The question was at which pressure the volume per atom of Ga2CdAs2 (Cmmm) reached 18.93 Å³, within 0.08 Å³. We answered it with PBE+D3(BJ) calculations in CP2K 2026.2. The available settings were 0, 2, 4 and 6 GPa. No others could be used.

The search began at 2 GPa, which gave 19.99 Å³.

We had a value that was too high. The physics was clear: pressure lowers the volume per atom. So 6 GPa came next. Its result was 18.96 Å³.

That met the tolerance. The search was over after two runs.